This search goes through 12 crystals that contain ruthenium to find one with a density of states near the Fermi level of 0.393 states/eV per atom, within 0.030 states/eV per atom. Candidates are calculated one by one with PBE, using FLEUR MaX-R8.1. Below, the candidates are listed together with their mean atomic mass, which is known beforehand.

```
candidate   structure  mean atomic mass (u)
NbRu2Mo        I4/mmm                    98
LaRu3Pb2       P6/mmm                   143
TiNbRu2        P4/mmm                    86
AlRuN          P4/nmm                    47
Ti2AlRu        P4/mmm                    56
Sc4AlInRu2       Pmmm                    65
Ni2PtRuSi4         Pm                    66
RuMo            P-3m1                    99
IrRuGe2        Pmc2_1                   110
TiAlAgRu        F-43m                    71
Ru6WMo          P-6m2                   111
TiRu3            Immm                    88
```

Earlier results for crystals that contain ruthenium show that those with a higher mean atomic mass mostly have a higher density of states near the Fermi level. This rule guides the choice of the next candidate.

First, TiAlAgRu is calculated. The result is a density of states near the Fermi level of 0.748 states/eV per atom. To lower the result, we choose a lower mean atomic mass. The candidate AlRuN (47 u) gives 0.365 states/eV per atom. This matches the target of 0.393 states/eV per atom within the tolerance, so this crystal is the one we are looking for.